## Volume per atom of ZrHfN2 (P-6m2) as a function of biaxial strain in the (0001) plane

This search determines the biaxial strain in the (0001) plane that gives ZrHfN2 (P-6m2) a volume per atom of 11.582 Å³ within 0.030 Å³. Each run is a PBEsol calculation in VASP. The available settings are limited to -3, -2, -1 and 0 %.

A first run at -1 % yields 11.395 Å³. So far the result is too low. It is known that stretching a crystal usually gives it more volume. This points to 0 % as the next setting, and it gives 11.567 Å³. This meets the target within the tolerance. The search ends after two runs.